Which of 12 films that contain sulfur has an electron affinity of 4.01 eV, within 0.05 eV? The electron affinity is calculated with PBE in CP2K, one candidate at a time. Before these calculations, all structures had been relaxed with PBEsol.

The table lists the band gap for each candidate, taken from earlier calculations.

```
candidate         crystal structure                     film  band gap (eV)
Cd5Se2S3(11-20)                 R3m                    6.3 Å           1.73
ZnHgS2(11-20)                  P3m1                    7.9 Å           1.60
ZnGa2S3O(101)                     –    9 Å, O at the surface           2.34
KHS(010)                     P2_1/m                    4.9 Å           3.14
ZnCdHgS3(11-20)                P3m1                    8.0 Å           1.52
Ge3Te2S(010)                     Cm                    6.1 Å           0.52
Pb6TeSe2S3(100)                C2/m                   12.8 Å           0.91
MgS(001)                          –  10 Å, Mg at the surface           2.84
Pb5Se3S2(100)                I4/mmm                    4.3 Å           1.53
Na3PSeS3(001)                     –  14 Å, Se at the surface           2.18
Hg5TeSe2S2(100)                Imm2                    4.3 Å           0.92
ZnCd2Te2S(11-20)               P3m1                    4.3 Å           2.31
```

Earlier results for films that contain sulfur show that a larger band gap mostly goes with a smaller electron affinity. This guides the choice. The first candidate is Na3PSeS3(001), with an electron affinity of 3.60 eV. This is too low, so the next candidate has a smaller band gap: Cd5Se2S3(11-20), at 1.73 eV. It gives 4.04 eV. This is the crystal the search was looking for.